We ask at which pressure the lattice parameter c of CdPbTeSe (R3m) reaches 21.265 Å, within 0.040 Å, and answer this with MACE-MPA-0 calculations in MACE 0.3.16. Calculations are available only at the following settings: 0, 1.5, 3, 4.5 and 6 GPa.

Starting at 0 GPa, the result is 21.567 Å.

The current value is too high, and the physics offers a clear guide here: pressure usually shortens the lattice parameters. Following this, the search turns to 1.5 GPa, where the value is 21.290 Å.

The value falls within the tolerance, and the search stops here, having used two runs.